# Value of biaxial strain in the (001) plane giving a required minimum direct gap for ZrO2 (Pca2_1)

Runs with PBEsol in Quantum ESPRESSO 7.5 determine at which biaxial strain in the (001) plane the minimum direct gap of ZrO2 (Pca2_1) comes to 3.993 eV, within 0.004 eV. The settings open to calculation are -2, -1, 0, +1 and +2 %, and no others.

Starting at +2 % gives 4.003 eV. Because the first run, at the end of the range, already came out too high, the search moves to the remaining side and continues with 0 %: 3.976 eV. A straight line through the last two runs reaches the target at about +1.3 %. The nearest available setting, +1 %, gives 3.993 eV. This is within the tolerance. The search is complete after three runs.